To find the share of Cd replaced by Mg that brings the Debye temperature of Cd6Te5Se (P31m) to 164 K within 2 K, runs with PET-OMat-S in UPET 0.3.1 are made at several settings. Runs could be performed at 16.7, 50, 83.3 and 100 % and at no other settings.

A first calculation at 50 % gives 173 K. Too high as it stands, the result leaves the direction open, so the next run is placed at 16.7 %. It gives 164 K. The result falls within the tolerance, which concluded the search.